Calculations with MACE-MPA-0 in MACE 0.3.16 are used to determine the share of Cu replaced by Pt at which the lattice parameter c of Cu4Ag3 (I4/mmm) equals 26.4995 Å, within a tolerance of 0.0200 Å. The setup permits calculations at 0, 25, 50, 87.5 and 100 %, and no other values can be chosen.

A first calculation is made at 87.5 %. The result is 28.6191 Å.

The value is above the target, and one run alone does not indicate the direction of change. A second run at 25 % gives 26.4470 Å.

As the target lies between the values found at 25 % and 87.5 %, the next calculation uses 50 %. It gives 26.5043 Å.

The result falls within the tolerance, and the search stops after three runs.